Among 11 crystals of two elements, the aim is a Debye temperature of 493 K within 10 K. Candidates are calculated one after another with PET-OMat-S in UPET.

Already available for all candidates is the mean atomic mass, listed here.

```
candidate,structure,mean atomic mass (u)
VRu,CsCl type,76
MnCo3,P4/mmm,58
MnRu3,P4/mmm,90
La2Ag17,R-3m,111
SnSe,rock salt,99
CoNi4,C2/m,59
YAs,rock salt,82
NiPt,P4/mmm,127
Fe3Pd2,I4/mmm,76
Zr5Sn3,P6_3/mcm,102
TiNi3,Cu3Au type,56
```

Guiding the choice is a trend seen in earlier results for crystals of two elements: a higher mean atomic mass mostly goes with a lower Debye temperature.

The search begins with NiPt, which gives 326 K. Since the result is too low, the next candidate has a lower mean atomic mass. MnRu3, with 90 u, gives 479 K. Next is YAs, with a mean atomic mass of 82 u, closest among the remaining candidates to the estimate of 87 u from a straight line through the last two results. It gives 336 K. With YAs, the result moved away from the target, so factors other than the mean atomic mass play a part. The search goes on. For TiNi3, chosen for its lower mean atomic mass of 56 u after a result that was too low, the calculation gives 499 K. Since the result falls within the tolerance of the target, this crystal is the answer and the search ends.